Finding the share of Nb replaced by W that gives Nb (bcc) a chosen volume per atom

The question here is at which share of Nb replaced by W the volume per atom of Nb (bcc) reaches 17.39 Å³, to within 0.10 Å³. We answer it with PBE calculations in GPAW 26.7.0. The available settings are 0, 25, 50, 75 and 100 %. Any answer therefore has to be one of these values.

A first run at 0 % returns 18.07 Å³. With the starting setting at one extreme and its result too high, the remaining options all lay in one direction. Following that direction, 25 % was run next and gave 17.44 Å³. This meets the target within the tolerance, and the search stops here. All together, two runs were made.